Here we search for the biaxial strain in the (0001) plane that gives AlInAsP (R3m) a density of 4.277 g/cm³, within 0.009 g/cm³, using PBEsol in the unnamed plane-wave code. The choice is limited to 0, +1, +2 and +3 %, the only settings at which runs can be made.

The search begins at +2 %, which gives 4.157 g/cm³. The current value is too low. Since stretching a crystal usually lowers its density, we choose +1 %, and the result is 4.217 g/cm³. A straight line through the last two runs reaches the target at about 0.0 %. The nearest available setting is 0 %, which gives 4.277 g/cm³. This meets the target within the tolerance, and the search ends.